A hunt through crystals with the Heusler structure that contain silver for a given maximum zone-centre phonon frequency without LO shift

Which of 11 crystals with the Heusler structure that contain silver has a maximum zone-centre phonon frequency without LO shift of 214 cm⁻¹, within 4 cm⁻¹? We calculate the maximum zone-centre phonon frequency without LO shift for one candidate at a time, with PBEsol in the unnamed plane-wave code. Here are the candidates with their mean atomic mass, which is already known.

```
candidate	mean atomic mass (u)
Cu2AgRh	84
Ni2AgGe	74
Al2NiAg	55
Ni2AgSi	63
AgPd2Sn	110
Al2CuAg	56
AgRu2W	123
In2NiAg	99
InNi2Ag	85
Ni2AgSn	86
Zn2AgAu	109
```

Earlier results for crystals with the Heusler structure that contain silver show a pattern. Those with a higher mean atomic mass mostly have a lower maximum zone-centre phonon frequency without LO shift. This guides the choice of the next candidate.

In2NiAg comes first. It gives 142 cm⁻¹.

That falls short. Next is Al2CuAg, whose mean atomic mass is lower at 56 u. The calculation yields 238 cm⁻¹.

A straight line through the last two results puts the target at a mean atomic mass of about 67 u. Of the crystals left, Ni2AgSi comes closest, at 63 u. It gives 248 cm⁻¹.

Ni2AgSi breaks the rule of thumb. Its result is further from the target. Other things besides the mean atomic mass matter. The search continues. To bring the value down, we need a higher mean atomic mass. Cu2AgRh has 84 u and gives 216 cm⁻¹.

So the search has found its crystal. It took four runs.